## What biaxial strain in the (0001) plane gives GaInAs2 (R3m) the density we want?

The question here is which biaxial strain in the (0001) plane brings the density of GaInAs2 (R3m) to 5.24 g/cm³, within 0.01 g/cm³. We answer it with PBE calculations in GPAW. The possible settings are -1.5, -1, -0.5 and 0 %. Runs at other values are not an option.

The search opens at -1 %, with a result of 5.28 g/cm³.

Physics gives a clear hint here, since stretching a crystal usually lowers its density. As the value so far is too high, the next step is 0 %, which yields 5.20 g/cm³.

A straight line through the last two runs reaches the target at about -0.50 %. The nearest available setting is -0.5 %, which gives 5.24 g/cm³.

This meets the target of 5.24 g/cm³ within the tolerance, so no further runs are needed. In all, the search took three runs.